# Volume per atom of Ga4As3P (P-43m) as a function of share of As replaced by Sb

Question: at which share of As replaced by Sb does the volume per atom of Ga4As3P (P-43m) reach 24.57 Å³, within 0.20 Å³? Calculations with PBE in VASP answer it. The set of possible settings is fixed. It consists of 0, 33.3, 66.7 and 100 %.

At 0 %, the first run gives 22.98 Å³. The first run used a setting at one end of the range. Its result was too low. Only settings on one side remain. The next run uses 33.3 % and gives 24.48 Å³. The target was 24.57 Å³. This result is within the tolerance, so the search ends.